The task is to find which of 8 crystals of space group P4/mmm has a Young's modulus of 200.0 GPa, within 8.0 GPa. Single-candidate runs with MACE-MPA-0 in MACE 0.3.16 are used. The volume per atom of each candidate, known from earlier calculations, is listed below.

| candidate | volume per atom (Å³) |
|---|---|
| Nb3Co2Cu | 14.57 |
| Zn2NiAu | 14.12 |
| Co2PdRuSi8 | 14.16 |
| Ba3ZnP2Se | 35.00 |
| Cd2SeS | 22.30 |
| Sr2ZrTiO6 | 13.49 |
| HfWC2 | 11.34 |
| Cs2IBr | 46.36 |

For crystals of space group P4/mmm, earlier results indicate that the Young's modulus is mostly lower when the volume per atom is larger. This is used to select candidates. Co2PdRuSi8 is taken first. Result: 113.0 GPa. The result is too low. HfWC2, with a smaller volume per atom of 11.34 Å³, follows and gives 493.8 GPa. A straight line through the previous two results gives a volume per atom of about 13.52 Å³ for the target. Next is Sr2ZrTiO6 (13.49 Å³), the nearest remaining, with 236.2 GPa. By a linear estimate, the target corresponds to a volume per atom of roughly 13.79 Å³. Of those left, Zn2NiAu, at 14.12 Å³, is the closest and yields 121.5 GPa. The closest result was that of Sr2ZrTiO6, 236.2 GPa. By the computed values and the search rule, the wanted volume per atom lies between 13.49 Å³ and 14.12 Å³. The list of untried candidates contains none in this range, and the search ends here without a match.